**Selecting from crystals of space group Pm by minimum direct gap**

Target: a minimum direct gap of 0.876 eV, within 0.090 eV, among 11 crystals of space group Pm. Candidates are computed one by one using GLLB-SC in GPAW 26.7.0. Structures were relaxed beforehand with r2SCAN.

Known values of the mean atomic mass for the candidates:

```
candidate	mean atomic mass (u)
AlGa2InAs4	72.62
Ta3VO10	53.84
Ga7BN8	38.18
Zn7HgTe8	104.94
ZnCd2HgS4	77.38
Al3GaAs2P2	45.31
ZnCd3S4	66.36
ZnCd2HgSe4	100.83
AlGaIn2N4	47.80
Ga7BAs8	68.64
Ga7BP8	46.67
```

The choice is guided by earlier results for crystals of space group Pm: where the mean atomic mass is higher, the minimum direct gap is mostly smaller.

Starting with ZnCd2HgS4, the minimum direct gap comes out as 1.782 eV. Above the target, hence ZnCd2HgSe4 next, whose mean atomic mass of 100.83 u is higher. Result: 0.847 eV. That is within tolerance. This crystal is the one looked for, and the search ends.